The aim here is to find the biaxial strain in the (001) plane at which the mean nearest-neighbour distance of Pb2SeS (P4/mmm) comes to 2.94 Å, within 0.01 Å. Each step is a PBEsol calculation run in VASP 6.6.1. Calculations are available only at -2.25, -1.5, -0.75 and 0 %, so the answer has to be one of these settings.

A first calculation at -0.75 % yields 2.98 Å.

Because stretching a crystal usually moves its atoms apart and the current value is too high, the search moves to -2.25 %. The result there is 2.94 Å. The result is therefore acceptable and no further runs are needed.